A crystal with the wanted ionisation energy among films with (111) faces

Target: an ionisation energy of 6.9 eV, within 0.1 eV, for one of 9 films with (111) faces. Calculations are done one at a time with PBEsol in GPAW.

Listed here: band gap for every candidate, taken from earlier calculations.

| candidate | crystal structure | film | band gap (eV) |
|---|---|---|---|
| Rb2SnCl6(111) | Fm-3m | 5.8 Å | 2.88 |
| Si3H(111) | – | 9 Å, H-capped, H at the surface | 1.01 |
| Ge4H(111) | – | 13 Å, H-capped, H at the surface | 0.34 |
| Cs2SnBr6(111) | Fm-3m | 6.2 Å | 1.78 |
| Si(111) | diamond | 12.5 Å, H-capped | 0.86 |
| Rb2SnBr6(111) | Fm-3m | 12.3 Å | 1.41 |
| Sr3Cl2F4(111) | – | 10 Å, Cl at the surface | 5.34 |
| Ge(111) | diamond | 19.7 Å, H-capped | 0.23 |
| Mg2Ge(111) | antifluorite | 18.4 Å | 0.29 |

Among films with (111) faces, a larger band gap mostly goes with a higher ionisation energy, according to earlier results. The choice follows this.

For Si3H(111), taken first, the ionisation energy is 4.8 eV. The result is below target. Next comes Rb2SnCl6(111), whose band gap is larger at 2.88 eV, and it gives 6.9 eV. Match found. The search ends with this crystal.